Which biaxial strain in the (11-20) plane gives Ga6InAs7 (R3m) an in-plane stress of 2.2 GPa? The tolerance is 0.2 GPa. Runs with PET-MAD-S 1.6+D3(BJ) in UPET 0.3.1 settle this. Each run must use one of the settings -1.6, -0.8, +0.8 and +1.6 %.

The search starts at −1.6 %. The value there is −2.3 GPa. The result up to now is too low. The relevant fact is that more stretching needs more tensile stress. This points toward +0.8 %. At +0.8 % the value is 1.1 GPa.

A linear estimate from the last two runs puts the target near +1.58 %. The run is made at +1.6 %, the closest setting. The result is 2.1 GPa. This lies within the tolerance, and the search ends.